### Which of the copper-doped crystals that contain titanium has the wanted change in volume per atom

Let's find which of 10 copper-doped crystals that contain titanium reaches a change in volume per atom of -0.96 %, within 0.04 %. The change in volume per atom of each candidate comes from PBEsol in the unnamed plane-wave code, one at a time.

We can start from what earlier calculations tell us, namely the distance to the site's neighbours of each candidate:

| candidate | crystal structure | defect | mean distance to neighbours (Å) |
|---|---|---|---|
| MgTiGeO5 | Amm2 | Cu-doped, cell of 48 atoms | 2.138 |
| TiCo2 | cubic Laves | Cu-doped, cell of 24 atoms | 2.346 |
| TiAu | P4/nmm | Cu-doped, cell of 32 atoms | 2.926 |
| TiO2 | I4_1/amd | Cu-doped, cell of 54 atoms | 1.924 |
| Li4TiNb3 | R-3m | Cu-doped, −1% biaxial strain in the (111) plane, cell of 32 atoms | 2.678 |
| Ti2PdPt9 | P4/mmm | Cu-doped, cell of 24 atoms | 2.708 |
| Ti2MnFeO6 | R3 | Cu-doped, cell of 40 atoms | 2.181 |
| MgTi2O5 | Cmcm | Cu-doped, cell of 48 atoms | 2.107 |
| Ti | hcp | Cu-doped, cell of 36 atoms | 2.826 |
| TiZnO3 | R3c | Cu-doped, cell of 40 atoms | 2.088 |

So for copper-doped crystals that contain titanium, the earlier results suggest a rule: when the distance to the site's neighbours is larger, the change in volume per atom is mostly smaller. We use that to pick candidates.

1. First we calculate Cu-doped MgTiGeO5. The result is 0.07 %.
2. We're over the target, so the next candidate should have a larger distance to the site's neighbours. Cu-doped Ti has 2.826 Å, and it comes out at -0.97 %.

That is within the tolerance, so this crystal is the one we were looking for, found after two runs.